The search covers 11 crystals of four elements. The goal is a formation energy of -1.727 eV/atom within 0.040 eV/atom, calculated for each candidate in turn with PBE in VASP 6.6.1.

Previous calculations supply the mean nearest-neighbour distance of all candidates, listed below.

```
candidate    structure  mean nearest-neighbour distance (Å)
BiSbSe2O2         Cmmm                                2.366
TaNb2WMo          Amm2                                2.773
Mg3Cd4Se5S2        R3m                                2.586
LiY2Zn8In         Pmmm                                2.693
Mg2Zn2SeS3          Pm                                2.413
YScInN3           Cmcm                                2.267
Al3In3As4P2       C222                                2.497
Tl3AsSeS2           Cm                                2.631
FeNi3CuPt3       P-4m2                                2.592
AlGa3In2As6         C2                                2.522
HfNi2SnO6           R3                                2.055
```

We pick candidates with a simple rule that holds for crystals of four elements: a larger mean nearest-neighbour distance usually comes with a higher formation energy.

1. The first candidate is Tl3AsSeS2, and its formation energy comes out as -0.312 eV/atom.
2. That is too high, so the next candidate has a smaller mean nearest-neighbour distance: HfNi2SnO6, with 2.055 Å. It gives -1.719 eV/atom.

That matches the target of -1.727 eV/atom, and the search ends after two runs.